We look for the share of Ti replaced by Sn at which TiSiO4 (P2) has a lattice parameter b of 5.1580 Å, within 0.0300 Å. All runs use PBEsol in the unnamed code. Calculations can be run at 0, 33.3, 66.7 and 100 % and at no other settings.

The first result, at 0 %, is 5.3322 Å. Since the first run, at an extreme setting, came out too high, settings on only one side are left. Next: 33.3 %, giving 5.2343 Å.

By a straight line through the last two points, the target lies near 59 %. At 66.7 %, the closest available, the result is 5.1083 Å. The search ends without a match. Between the neighbouring settings 33.3 % and 66.7 % the result crosses 5.1580 Å, but neither falls within tolerance. 66.7 % comes closest, with 5.1083 Å, and a straight line between the two gives about 54 %.